# Dependence of the volume per atom of Nb2B2SO7 (Cm) on biaxial strain in the (010) plane

The aim is to find the biaxial strain in the (010) plane at which Nb2B2SO7 (Cm) has a volume per atom of 9.867 Å³ within 0.020 Å³, using PBEsol calculations in Quantum ESPRESSO. Runs are available only at -3, -2, -1 and 0 %.

A first calculation at 0 % yields 10.021 Å³. The result so far is too high. Since stretching a crystal usually gives it more volume, the next run uses -2 %, which gives 9.701 Å³. From the last two runs, a straight line places the target at roughly -1.0 %, so the nearest available setting, -1 %, is run next and gives 9.861 Å³. The search is complete after three runs, since this value is within the tolerance.